**Finding the biaxial strain in the (0001) plane at which GaInSbN (P3m1) reaches a set density**

For GaInSbN (P3m1), the biaxial strain in the (0001) plane is sought that brings the density to 5.772 g/cm³, within 0.010 g/cm³, using MACE-MPA-0 calculations in MACE 0.3.16. The accessible settings are limited to 0, +1, +2 and +3 %.

At 0 %, the first run yields 5.924 g/cm³.

The value so far is too high. Since stretching a crystal usually lowers its density, the next run uses +2 %, which gives 5.770 g/cm³.

The value falls within the tolerance, and no further runs are needed.